This section looks for a crystal among 11 tin-doped crystals whose substitution energy is 2.86 eV, give or take 0.20 eV. Candidates are calculated one by one with r2SCAN in the unnamed plane-wave code.

Earlier calculations give the distance to the site's neighbours of each candidate, as listed below.

| candidate | crystal structure | defect | mean distance to neighbours (Å) |
|---|---|---|---|
| In4SbAs2P | P3m1 | Sn-doped, cell of 32 atoms | 2.75 |
| YIr2Si2 | I4/mmm | Sn-doped, cell of 25 atoms | 2.59 |
| Ga6In2Sb3As5 | P3m1 | Sn-doped, cell of 48 atoms | 2.69 |
| AlIn4Sb2P3 | R3m | Sn-doped, cell of 30 atoms | 2.67 |
| Zr2TaNb5N5 | Pmm2 | Sn-doped, cell of 26 atoms | 2.33 |
| PtN2 | Pa-3 | Sn-doped, cell of 24 atoms | 2.16 |
| Ti3AlC | Pm-3m | Sn-doped, cell of 35 atoms | 2.99 |
| Nb2O5 | Pbam | Sn-doped, cell of 28 atoms | 2.00 |
| TiTaAl2 | P2/m | Sn-doped, cell of 36 atoms | 2.93 |
| La2MgZn3Al4 | P-4m2 | Sn-doped, cell of 30 atoms | 2.72 |
| MgZn4O5 | I4/mmm | Sn-doped, cell of 50 atoms | 2.31 |

Among tin-doped crystals, earlier results indicate that the distance to the site's neighbours and the substitution energy tend to move in opposite directions. This is used to guide the choice.

Starting with Sn-doped La2MgZn3Al4, the calculation gives 0.09 eV.

The value falls short, so we move to Sn-doped MgZn4O5, with a smaller distance to the site's neighbours of 2.31 Å, and obtain 3.00 eV.

This is the crystal we were looking for, so the search stops here.